# Which of the crystals of space group P-3m1 has the wanted lattice parameter a

Among 9 crystals of space group P-3m1, which one has a lattice parameter a of 4.247 Å, within 0.050 Å? To answer this, we calculate the lattice parameter a with HISS in the unnamed plane-wave code, one candidate after another. The table gives the mean atomic mass of each candidate. These values are known in advance.

<table>
<tr><th>candidate</th><th>mean atomic mass (u)</th></tr>
<tr><td>Gd2O3</td><td>72</td></tr>
<tr><td>Lu3Sb2S</td><td>133</td></tr>
<tr><td>Ti3AsO2</td><td>42</td></tr>
<tr><td>Ti3SbO2</td><td>50</td></tr>
<tr><td>La3Sb2S</td><td>115</td></tr>
<tr><td>Ti3PO2</td><td>34</td></tr>
<tr><td>Sc3Sb2S</td><td>68</td></tr>
<tr><td>Y3Sb2S</td><td>90</td></tr>
<tr><td>Ti3NO2</td><td>32</td></tr>
</table>

We draw on earlier results for crystals of space group P-3m1. In these, a higher mean atomic mass usually comes with a larger lattice parameter a. The search is guided accordingly.

The first candidate is Sc3Sb2S. Its lattice parameter a comes out as 3.973 Å. The value is too low. A higher mean atomic mass is called for, so Y3Sb2S comes next (90 u). The result is 4.223 Å. This crystal meets the requirement, and the search ends.